Among 13 crystals of space group R3, a crystal with a density of 4.6 g/cm³ is sought, within a tolerance of 0.2 g/cm³. Each candidate is calculated in turn, with MACE-MPA-0 in MACE 0.3.16. The mean atomic mass of each candidate, known beforehand, is given in the table below.

| candidate | mean atomic mass (u) |
|---|---|
| PdPt3BiSb7 | 146 |
| NaTaNbAgO6 | 50 |
| VCr2AlO6 | 28 |
| MnCo3Ge3Pb | 82 |
| NaZr2BiO6 | 51 |
| FeCuSn2O6 | 45 |
| Li2TiMoO6 | 25 |
| LaAl2Ga5O12 | 37 |
| Na3AsH6O7 | 15 |
| Fe4Si3Sn | 53 |
| Al4CuPt3 | 95 |
| LiTa2AgO6 | 57 |
| ZnIn2SnO6 | 51 |

The choice is guided by a trend seen in earlier results for crystals of space group R3: where the mean atomic mass is higher, the density is mostly higher as well.

1. The first calculation, for Li2TiMoO6, yielded 4.0 g/cm³.
2. The result falls short of the target. The next candidate is therefore LaAl2Ga5O12, whose mean atomic mass is higher at 37 u. Its result was 5.8 g/cm³.
3. Drawing a straight line through the previous two results pointed to a mean atomic mass of about 29 u. Among those left, VCr2AlO6 (28 u) was closest. Its result was 4.6 g/cm³.

This identifies the crystal in question, and no further candidates were examined.